Identification of a crystal with a specified minimum direct gap among films with (11-20) faces that contain nitrogen

The following question is considered: which of 10 films with (11-20) faces that contain nitrogen has a minimum direct gap of 1.94 eV, within 0.06 eV? The minimum direct gap is obtained with PBE in VASP, one candidate after another. From earlier calculations, the mean nearest-neighbour distance is known for each of the candidates. The table below gives these values.

```
candidate,crystal structure,film,mean nearest-neighbour distance (Å)
GaAl3N4(11-20),R-3m,7.3 Å,1.98
SrMg2N2(11-20),P-3m1,7.3 Å,2.19
Ga2PN(11-20),P3m1,5.3 Å,2.02
In2PN(11-20),P3m1,5.8 Å,2.24
Ga3AlN4(11-20),P3m1,6.4 Å,1.87
GaBPN(11-20),R3m,6.4 Å,1.71
AlBPN(11-20),P3m1,6.3 Å,1.70
Y2ScAlN4(11-20),R-3m,8.2 Å,2.13
MgSiN2(11-20),P3m1,9.3 Å,1.77
AlGaAsN(11-20),P3m1,7.2 Å,2.01
```

For films with (11-20) faces that contain nitrogen, a larger mean nearest-neighbour distance has mostly been found to go with a smaller minimum direct gap in earlier results, and the choice of the next candidate is guided accordingly.

A value of 1.68 eV results for MgSiN2(11-20), the first candidate.

Since the value falls short of the target, a candidate with a smaller mean nearest-neighbour distance is chosen, namely AlBPN(11-20) (1.70 Å). The calculation yields 1.90 eV.

This crystal is therefore the one that was sought, and the search ends.